We determine the strain along [0001] under uniaxial stress at which the transverse strain of WMoTe2S2 (P-6m2) reaches 0.040 % to within 0.006 %, using LDA calculations performed with GPAW. Calculations could be carried out only at -1, -0.5, +0.5 and +1 %.

The first run, at -1 %, gives 0.060 %.

The value obtained so far is too high. Since a crystal that is stretched in one direction usually shrinks across it, the next run used +0.5 %, which gave -0.025 %.

A linear estimate from the last two runs gives about -0.65 %. The nearest setting that can be used is -0.5 %, yielding 0.029 %.

With the target of 0.040 % falling between the results for -1 % and -0.5 %, and no further setting available between them, the search ends without a result inside the tolerance. The nearest value, 0.029 %, is obtained for -0.5 %. By linear interpolation, the target would correspond to approximately -0.68 %.